## Target mean nearest-neighbour distance among crystals that contain silver

Among 10 crystals that contain silver, a crystal with a mean nearest-neighbour distance of 2.4697 Å, within 0.0200 Å, is sought. Each candidate is calculated in turn with PET-MAD-S 1.6 using UPET 0.3.1.

Each candidate is listed below with its mean atomic mass, which is already known.

| candidate | mean atomic mass (u) |
|---|---|
| Cs2AgAsBr6 (P4/mmm) | 92.8 |
| Ga2AgAuS4 (I-4) | 71.6 |
| LuZnAgP2 (P3m1) | 82.0 |
| InAg3 (Cm) | 109.6 |
| Al2In3Ag3 (P-6m2) | 90.3 |
| LuYAgOs (F-43m) | 140.5 |
| InCuAgAu (P4/mmm) | 120.8 |
| Mg2Ag4GeSnSe8 (C2) | 81.4 |
| ZnAg (CsCl type) | 86.6 |
| InAgB4C4 (P2/m) | 31.4 |

Among crystals that contain silver, those with a higher mean atomic mass have mostly had a larger mean nearest-neighbour distance in earlier results, and the search uses this as a guide.

The search starts with LuZnAgP2, which gives 2.5496 Å.

The result is too high. The next candidate, Ga2AgAuS4, has a lower mean atomic mass (71.6 u) and gives 2.3530 Å.

Linear estimation from the last two results places the target near a mean atomic mass of 77.8 u. The closest remaining candidate is Mg2Ag4GeSnSe8, at 81.4 u, which gives 2.5240 Å.

The search ends without a match. From the results so far and the rule that guided the search, the wanted crystal should have a mean atomic mass between 71.6 u and 81.4 u, but none of the untried candidates lies in that interval. The closest result was that of Mg2Ag4GeSnSe8, at 2.5240 Å.